### Screening crystals that contain titanium for a target Young's modulus

The goal was to identify which of 12 crystals that contain titanium has a Young's modulus of 64.28 GPa to within 8.00 GPa. For this purpose, the Young's modulus was calculated with SevenNet-0 in SevenNet 0.13.0, one candidate after another.

The table below lists the formation energy of each candidate, as known from earlier calculations.

```
candidate      structure  formation energy (eV/atom)
Ti3Co2NiSiGe2         Pm                     -0.7325
ZrHfTiN3            P3m1                     -1.7503
ZrTi2Pb3O9          P4mm                     -2.3782
CaLaTiAlO6         F-43m                     -3.2349
Ba2HfTiO6         P4/mmm                     -3.2655
HfTiO               P2/c                     -1.8720
TiTaCo9W            P4mm                     -0.1893
LaTiAl2O6         P4/mmm                     -2.8266
MgTiO3              R-3c                     -2.8800
TiCu                C2/m                     -0.0766
Ti4WN5              Immm                     -1.4461
Ti6GaBSb             P-6                     -0.5630
```

For crystals that contain titanium, a higher formation energy has mostly been found alongside a lower Young's modulus in earlier results, which informed the order in which candidates were examined.

1. For the first candidate, MgTiO3, we obtain a Young's modulus of 228.08 GPa.
2. The value exceeds the target, and we therefore selected TiTaCo9W, whose formation energy of -0.1893 eV/atom is higher. Its calculation gives 168.93 GPa.
3. As the value lies above the target, the search continued with TiCu, which has a higher formation energy of -0.0766 eV/atom and gives 60.88 GPa.

This candidate is accordingly the crystal in question, which brought the search to an end.